The question is which of 11 films with (0001) faces has a work function of 4.721 eV, within 0.070 eV. I calculated the work function for one candidate at a time, with PBE in SIESTA.

I looked up the mean nearest-neighbour distance for each candidate in earlier calculations. The table below lists them.

```
candidate         crystal structure                              film  mean nearest-neighbour distance (Å)
Ag(0001)                          –           10 Å, Ag at the surface                               2.8649
Zr3N2(0001)                    R-3c                             5.2 Å                               2.1153
GeSb3(0001)                       –           15 Å, Ge at the surface                               2.8694
Sn3F(0001)                        –  12 Å, H-capped, F at the surface                               2.4216
CuAu2(0001)                   P-3m1                             6.7 Å                               2.6907
Sc2Se2O(0001)                     –            7 Å, Se at the surface                               2.4251
Mg2ScCd(0001)                     –            7 Å, Mg at the surface                               3.0703
Cu(0001)                        hcp                            12.3 Å                               2.5501
Mg3Au(0001)                P6_3/mmc                            17.1 Å                               2.7787
TiNb(0001)                        –            9 Å, Nb at the surface                               2.9130
Li2Mg15Ag3(0001)                  –           12 Å, Li at the surface                               3.0258
```

Among films with (0001) faces, a larger mean nearest-neighbour distance mostly goes with a smaller work function. That is what earlier results show. It guided my choice here. I started with Sn3F(0001), which gives 7.063 eV. The result is above the target. I moved to a crystal with a larger mean nearest-neighbour distance, Li2Mg15Ag3(0001) with 3.0258 Å. It comes out at 3.390 eV. The last two results, on a straight line, reach the target at a mean nearest-neighbour distance near 2.8069 Å. Among the candidates left, Mg3Au(0001) is nearest with 2.7787 Å. It comes out at 2.671 eV. With Mg3Au(0001), the rule of thumb failed. Other factors besides mean nearest-neighbour distance matter here. To bring the value up toward the target, we try a smaller mean nearest-neighbour distance. Sc2Se2O(0001), at 2.4251 Å, gives 4.814 eV. A straight line through the last two points suggests a mean nearest-neighbour distance of about 2.4404 Å. So I took Cu(0001), at 2.5501 Å, the closest remaining match. That gives 4.679 eV. That matches the target of 4.721 eV. The search ends with this crystal, after five runs.